At which share of K replaced by Na does the band gap of K2TaNbO6 (Fm-3m) come to 1.752 eV, within 0.008 eV? We answer this with PBEsol calculations in Quantum ESPRESSO. We took structures that had already been relaxed with PBE. The settings we can compute are limited to 0, 25, 50, 75 and 100 %.

Our first run is at 50 % and gives 1.798 eV. The result is too high, and with just one run the direction is unclear. We therefore try 100 %, which gives 1.871 eV. Drawing a straight line through the last two results puts the target at about 18 %. We run at 25 %, the closest setting available, and get 1.775 eV. A linear estimate based on the last two runs gives about 7 %. The closest available choice is 0 %, which yields 1.734 eV. This one does not resolve. The target, 1.752 eV, falls between the results for the neighbouring settings 0 % and 25 %, and both are outside the tolerance. 0 % is the closer of the two, giving 1.734 eV. A straight-line estimate places the target at about 11 %.